Choosing among crystals of four elements by their densities

We search 10 crystals of four elements for a density of 6.5 g/cm³, allowing 0.1 g/cm³. The candidates are calculated one after another with PET-OMat-S, using UPET. The mean atomic mass of every candidate is already known and is listed below.

| candidate | structure | mean atomic mass (u) |
|---|---|---|
| YCo2Au2As2 | Pm | 107.2 |
| Na3InCo2O6 | C2/m | 33.1 |
| TiNiSiGe | Pm | 51.8 |
| TiVCl2F6 | Fm-3m | 28.4 |
| Cd5TeSe2S2 | R-3m | 91.2 |
| ZnCdTeSe | Pmm2 | 96.1 |
| Sr2Tl2PN | Pmmm | 104.8 |
| Ga3In2Sb4As | Cm | 100.1 |
| LaTiAl2O6 | R32 | 33.7 |
| BaCaLi2Sb2 | P-3m1 | 72.5 |

The choice is guided by earlier results for crystals of four elements, in which a higher mean atomic mass mostly comes with a higher density. We begin with Na3InCo2O6. Its density comes out as 5.1 g/cm³. The result is below the target. We therefore turn to a crystal with a higher mean atomic mass, namely TiNiSiGe (51.8 u), and obtain 6.0 g/cm³. The value falls short of the target, which points to a crystal with a higher mean atomic mass. Cd5TeSe2S2 has 91.2 u, and its calculation gives 6.4 g/cm³. With 6.4 g/cm³, Cd5TeSe2S2 meets the target. In all, three runs were needed.